We ask at which pressure the lattice parameter b of Au3Pd3Sn2 (Pmm2) reaches 5.91 Å, within 0.02 Å. r2SCAN calculations in VASP 6.6.1 answer this. Calculations are available only at 0, 4, 8 and 12 GPa.

The first run, at 0 GPa, gives 5.96 Å. Because pressure usually shortens the lattice parameters, a result that is too high points to 8 GPa. That setting gives 5.83 Å. Drawing a straight line through the last two results points to about 3.1 GPa. At the nearest setting, 4 GPa, the result is 5.88 Å. Results for 0 GPa and 4 GPa enclose the target of 5.91 Å. These settings are neighbours, and both miss the tolerance. The best result is 5.88 Å, for 4 GPa. Interpolating linearly gives an estimate of about 2.5 GPa.

The runs are summarized below in the order performed.

```
pressure (GPa)	b (Å)
0	5.96
8	5.83
4	5.88
```